## Reaching a wanted energy above the undeformed crystal in Ga2O3 (corundum): a scan of the shear strain ε_xz

Using PBE in the unnamed plane-wave code, we search for the shear strain ε_xz that gives Ga2O3 (corundum) an energy above the undeformed crystal of 3.7 meV/atom, within 0.2 meV/atom. The choice is limited to +0.4, +0.8, +1.2, +1.6 and +2 %, because runs were possible only at these settings.

The search begins at +0.4 %, and the result there is 0.1 meV/atom. Up to this point the value was too low. It is known that the energy rises as the crystal is deformed further, so the search moved to +0.8 % and obtained 0.6 meV/atom.

This moved toward the target without reaching it, so we go further to +1.2 %, which gives 1.3 meV/atom. The last step was in the right direction but too short. Continuing to +2 % gives 3.6 meV/atom. With 3.6 meV/atom at +2 %, the target is met after four runs.